The question was at which strain along [1-100] under uniaxial stress the band gap of CaPbSb4O12 (P-31m) reached 2.40 eV, within 0.01 eV. It was answered with PBEsol calculations in Quantum ESPRESSO 7.5. Runs were available for -2, -1, 0, +1 and +2 %, and only for these.

The first run, at 0 %, gave 2.45 eV. The value was above the target. With one run only the direction was unknown, so +2 % was tried next, giving 2.35 eV. The straight line through the last two points crossed the target at about +1.0 %. At +1 %, the nearest setting, the result was 2.40 eV. The search ended here, since the result was within the tolerance.